Finding the thickness of a film with (11-20) faces that gives PdPtF6 (R-3) the wanted surface energy

For PdPtF6 (R-3), we search for the thickness of a film with (11-20) faces that gives a surface energy of 0.358 J/m², within 0.004 J/m². Each run uses PBE in the unnamed code. The workflow accepts only 5.3, 7.9, 10.5 and 13.2 Å as settings, so the answer has to come from this list.

We start at 7.9 Å and get 0.470 J/m².
The value is too high. With only one run we cannot tell the direction, so a second run at 5.3 Å follows and gives 0.559 J/m².
The last step moves the result in the wrong direction. We turn back to 10.5 Å and get 0.366 J/m².
We keep going the same way and try 13.2 Å, which gives 0.356 J/m².
The run at 13.2 Å gives 0.356 J/m² and so meets the target of 0.358 J/m².